The task is to find the share of S replaced by Se at which Cu2AuAsS4 (P-42m) has a lattice parameter a of 5.610 Å. A deviation of 0.020 Å is allowed. Each run is a calculation with PBE+D4, done in CP2K. Calculations are available only at 0, 25, 50, 75 and 100 %.

The first setting is 50 %. The value there is 5.554 Å. The value falls short of the target. A second point is needed to see the trend. At 0 % we get 5.428 Å. The last two runs define a straight line. On it, the target lies at roughly 72 %. The closest setting we can use is 75 %, which gives 5.665 Å. The search ends without a match. The results for 50 % and 75 % lie on either side of 5.610 Å. Both miss the tolerance. We report 75 %, which comes closest with 5.665 Å. Drawing a straight line between the two results gives about 63 % for the target.

The next table sums up every run described above. The order is the order of the runs.

```
share replaced (%)	a (Å)
50	5.554
0	5.428
75	5.665
```